The target is a lattice parameter a of 3.836 Å for NaYS2 (R-3m), with a tolerance of 0.004 Å. The setting varied is share of Y replaced by Lu. Each run is an LDA calculation in GPAW 26.7.0. No setting other than 0, 33.3, 66.7 and 100 % is open for a run.

The first calculation is done at 100 %. It gives 3.807 Å. The search began at the end of the range. That first value was too low. So the remaining settings all lie on one side. Next comes 33.3 %, which gives 3.865 Å. The last two points, joined by a straight line, meet the target at about 67 %. The closest setting on offer is 66.7 %. There the value is 3.836 Å. The result meets the target within the tolerance. No further runs are needed.